### Pressure required for a target lattice parameter c in MgB2 (P6/mmm)

Calculations with PBE, carried out in VASP, were used to determine the pressure at which the lattice parameter c of MgB2 (P6/mmm) equals 3.449 Å within 0.005 Å. Calculations are available only at the following settings: 0, 3, 6 and 9 GPa.

At 0 GPa, the initial calculation yields 3.514 Å.
As pressure usually shortens the lattice parameters, and the value obtained so far was too high, the search continued with 3 GPa. The result was 3.481 Å.
From the last two points, a linear estimate puts the target at roughly 5.9 GPa. The nearest setting is 6 GPa, where the result is 3.451 Å.
This is within the tolerance, and the search ends here.